### Finding the share of Sb replaced by P that gives AlSb (zinc blende) a chosen transverse speed of sound

We want to know at which share of Sb replaced by P the transverse speed of sound of AlSb (zinc blende) reaches 3.3 km/s, within 0.1 km/s. We answer this with PBEsol calculations in Quantum ESPRESSO. Runs are available at 0, 25, 50, 75 and 100 % and at no other settings.

A first calculation at 0 % returns 2.6 km/s. With the starting setting at the edge of what is available and its result below the target, the search can only proceed in one direction. It moves to 25 %, where the calculation returns 2.9 km/s. A straight line through the last two runs reaches the target at about 58 %. The nearest available setting is 50 %, which gives 3.2 km/s. That is within the tolerance, and the search stops here, after three runs in total.